# A search among films with (110) faces that contain nitrogen for a given density of states near the Fermi level

Which of 12 films with (110) faces that contain nitrogen has a density of states near the Fermi level of 0.31 states/eV per atom, within 0.04 states/eV per atom? The density of states near the Fermi level is calculated with PBEsol in Quantum ESPRESSO 7.5, one candidate at a time. The mean nearest-neighbour distance of each candidate is known from earlier calculations and is listed below.

| candidate | crystal structure | film | mean nearest-neighbour distance (Å) |
|---|---|---|---|
| ZrTi3N4(110) | P4/mmm | 4.3 Å | 2.0767 |
| HfTiNbN3(110) | I4mm | 8.7 Å | 2.1049 |
| InN(110) | rock salt | 11.5 Å | 2.2709 |
| YSc2N3(110) | I4/mmm | 9.3 Å | 2.2052 |
| Ti2N(110) | I4_1/amd | 4.4 Å | 1.9534 |
| Hf2CN(110) | P4/mmm | 4.6 Å | 2.1927 |
| ZrTaCN(110) | P4/mmm | 4.5 Å | 2.1489 |
| V2N(110) | I4_1/amd | 5.6 Å | 1.8862 |
| YSc4N5(110) | I4/mmm | 9.1 Å | 2.1850 |
| ZrCrN2(110) | P4/mmm | 6.6 Å | 2.1293 |
| ZrTi2CN2(110) | I4mm | 4.4 Å | 2.0788 |
| Hf5C2N3(110) | I4/mmm | 4.5 Å | 2.1986 |

The choice of candidates follows a trend seen in earlier results for films with (110) faces that contain nitrogen, where a larger mean nearest-neighbour distance mostly goes with a lower density of states near the Fermi level.

The first candidate is YSc4N5(110), with a calculated density of states near the Fermi level of 0.02 states/eV per atom. Too low. Moving to a smaller mean nearest-neighbour distance, the next candidate is HfTiNbN3(110) (2.1049 Å), with a result of 0.42 states/eV per atom. The linear estimate from the last two results is a mean nearest-neighbour distance of about 2.1269 Å. ZrCrN2(110), with 2.1293 Å, is the nearest remaining candidate. Its result is 0.30 states/eV per atom. The result agrees with the target of 0.31 states/eV per atom within the tolerance. The search ends with this crystal.